# The strain normal to the plane of MgCd2HgSe4 (I-42m) as a function of biaxial strain in the (001) plane

We look for the biaxial strain in the (001) plane that brings the strain normal to the plane of MgCd2HgSe4 (I-42m) to 2.5 %, to within 0.3 %, calculating with HSE06 in the unnamed code. Only the settings -2.4, -1.2, +1.2 and +2.4 % were available for the calculations.

The first run, at +2.4 %, gives −3.4 %. The value so far is too low. Since a crystal that is stretched in a plane usually gets thinner across it, the next setting should lie on the side that corrects this, so we try +1.2 %, which gives −1.7 %.

The direction was right, the step too small. At −1.2 %, further on, the result is 1.6 %. From the last two runs, a linear estimate gives about −1.9 %. We take the nearest available setting, −2.4 %, and obtain 3.2 %. The results for −2.4 % and −1.2 %, two neighbouring settings, bracket the target of 2.5 %, but each lies outside the tolerance. The nearest is the one for −2.4 %, which gives 3.2 %. A straight line between the two results crosses the target at about −1.9 %.

For reference, every run from this section is collected in the following table, in the order it was carried out.

```
strain (%)  normal strain (%)
2.4                      −3.4
1.2                      −1.7
−1.2                      1.6
−2.4                      3.2
```